# Finding the strain along [110] under uniaxial stress that gives CdSiP2 (I-42d) a chosen band gap

We want to find the strain along [110] under uniaxial stress at which CdSiP2 (I-42d) has a band gap of 2.820 eV, give or take 0.007 eV. To get there we run r2SCAN0+SOC calculations in the unnamed plane-wave code. The crystal structures were relaxed beforehand with HSE06, and these calculations start from those structures. Keep in mind that runs are possible only at -2.4, -1.6, -0.8 and 0 %, and at no other setting.

At -1.6 %, our first calculation comes out at 2.870 eV.

The result is too high, and we need a second point to know which way to move. At 0 % we get 2.803 eV.

The runs at -1.6 % and 0 % bracket the target. At -0.8 %, between them, we get 2.840 eV.

The settings -0.8 % and 0 % are next to each other, and the target of 2.820 eV falls between their results. Neither is close enough. The better of the two is 0 %, giving 2.803 eV. If we join the two results with a straight line, it reaches the target at about -0.37 %.